**A target minimum direct gap sought across crystals of space group P2_1/c**

This record addresses the following question: which of 8 crystals of space group P2_1/c has a minimum direct gap of 1.782 eV, within 0.100 eV? The minimum direct gap is calculated for one candidate at a time with PBEsol in CP2K 2026.2. Structural relaxation was carried out separately, with r2SCAN, before the properties were computed. Listed below is the mean atomic mass of each candidate, which is known beforehand.

```json
[
  {"candidate": "AgP2", "mean atomic mass (u)": 57},
  {"candidate": "GeTe2O6", "mean atomic mass (u)": 47},
  {"candidate": "HfZn2SiO6", "mean atomic mass (u)": 43},
  {"candidate": "Ca2ZrSnS6", "mean atomic mass (u)": 48},
  {"candidate": "WO3", "mean atomic mass (u)": 58},
  {"candidate": "GeSe2O6", "mean atomic mass (u)": 36},
  {"candidate": "HfGeO4", "mean atomic mass (u)": 53},
  {"candidate": "GeS2O6", "mean atomic mass (u)": 26}
]
```

The choice of candidate is guided by earlier results for crystals of space group P2_1/c: where the mean atomic mass is higher, the minimum direct gap is mostly smaller.

The first candidate is GeS2O6, with a minimum direct gap of 3.248 eV. The value is above the target. Next comes a crystal with a higher mean atomic mass: GeSe2O6, at 36 u. Its result is 4.058 eV. GeSe2O6 moved the result away from the target, showing that the mean atomic mass is not all that matters. To bring the result down, a crystal with a higher mean atomic mass is chosen, namely HfGeO4 at 53 u, and it yields 2.542 eV. As the result exceeds the target, the next candidate should have a higher mean atomic mass. WO3, with 58 u, yields 1.726 eV. The result is close enough to 1.782 eV, so this is the crystal that was looked for. The search took four runs.